### Finding the share of Al replaced by Ga that gives AlF3 (ReO3 type) the wanted band gap

At which share of Al replaced by Ga does the band gap of AlF3 (ReO3 type) come to 9.9 eV, within 0.2 eV? We answer this with calculations using HSE06@PBE in GPAW 26.7.0. Before these calculations, the structures were relaxed with a different method, PBEsol. Calculations were possible only at 0, 25, 50, 75 and 100 %.

The first run, at 100 %, gives 6.2 eV. Our first run used the outermost setting there is, and the value it gave is too low. That leaves just one side to explore, so we move on to 75 %, which yields 6.9 eV. The step helped but fell short, so we push on to 50 %. The result is 7.6 eV. We are closer, but not there yet, so we continue in the same direction to 0 %, which gives 9.9 eV. The result is within the tolerance, so the search is complete after four runs in total.